## Finding the strain along [0001] under uniaxial stress that gives Co3Ge2 (P-6m2) a target transverse strain

This search aims to find the strain along [0001] under uniaxial stress at which Co3Ge2 (P-6m2) attains a transverse strain of −0.378 %, to within 0.050 %, using CHGNet 0.3.0 calculations in the chgnet package. Runs were possible at -1.5, -0.75, +0.75 and +1.5 % and at no other settings, which limits the question to these points.

Starting at +1.5 %, the calculation returns −0.527 %. The value so far was too low. Because a crystal that is stretched in one direction usually shrinks across it, the next run used +0.75 %, which gave −0.258 %. Between +0.75 % and +1.5 %, two neighbouring settings, the result crosses −0.378 %, but neither value is close enough to count. The best available is +0.75 %, which gives −0.258 %. Interpolating linearly between the two suggests that the target would be met at about +1.08 %.